### Finding the pressure that gives ZrO2 (P4_2/nmc) a chosen maximum zone-centre phonon frequency without LO shift

For ZrO2 (P4_2/nmc), we need the pressure at which its maximum zone-centre phonon frequency without LO shift comes to 669.1 cm⁻¹ within 1.0 cm⁻¹. We find it with PBEsol runs in Quantum ESPRESSO. The available settings are 0, 1.5, 3 and 6 GPa, and runs are limited to these.

First, at 0 GPa: 640.6 cm⁻¹. Since the opening run used a limiting setting and its value was too low, only one side is left to try. Running 1.5 GPa next gives 648.0 cm⁻¹. A straight line through the last two runs reaches the target at about 5.8 GPa. The nearest available setting is 6 GPa, which gives 668.7 cm⁻¹. That is close enough to the target of 669.1 cm⁻¹, and the search stops here.